Which of 13 crystals of space group P3m1 has a maximum zone-centre phonon frequency without LO shift of 517.7 cm⁻¹, within 10.0 cm⁻¹? I calculated the maximum zone-centre phonon frequency without LO shift with MACE-MPA-0 in MACE, one candidate at a time.

Here is the mean atomic mass of each candidate, known in advance:

```
candidate,mean atomic mass (u)
MgZn4CdO6,41.19
MgZn4CuO6,37.11
NiCuIr,104.82
NiPdRuSi6,48.30
CaZn2HgS4,62.46
Ga3SbAs4,78.83
AlCoAg,64.59
ZrHfTiS6,56.66
TaW2CN2,98.11
Mg3MnZn2O6,29.55
InCo3CuAg,77.17
AlCuRh,64.48
Si3Sn4Pb9,151.49
```

Earlier results offer a useful hint for crystals of space group P3m1. Those with a higher mean atomic mass mostly have a lower maximum zone-centre phonon frequency without LO shift, so I chose with that in mind.

The first candidate is Mg3MnZn2O6, and its maximum zone-centre phonon frequency without LO shift comes out as 548.2 cm⁻¹. Since the value is too high, I chose MgZn4CuO6, with a mean atomic mass of 37.11 u, which is higher. The result is 522.6 cm⁻¹. This crystal fits the target of 517.7 cm⁻¹, and I stopped there after two runs.